For GaInS2 (I4/mcm), we look for the share of In replaced by Ag at which the band gap comes to 0.98 eV, within 0.01 eV. Each run is a calculation with HSE06 in VASP. These calculations start from structures that had been relaxed with r2SCAN, not with the method used for the values themselves. Calculations are available only at the following settings: 0, 25, 50, 75 and 100 %.

Our starting point is 0 %, which gives 0.00 eV. Since the first run already sat at one end of the range of settings and its value was too low, the remaining candidates all lie on one side of it. Of these, 25 % comes next, and it gives 0.40 eV. Taking the last two runs and joining them with a straight line, we expect the target at roughly 61 %. The closest available setting, 50 %, gives 0.85 eV. Since the last step helped but did not go far enough, the next run is at 75 %. It gives 0.98 eV. That is close enough to 0.98 eV, and the search stops after four runs.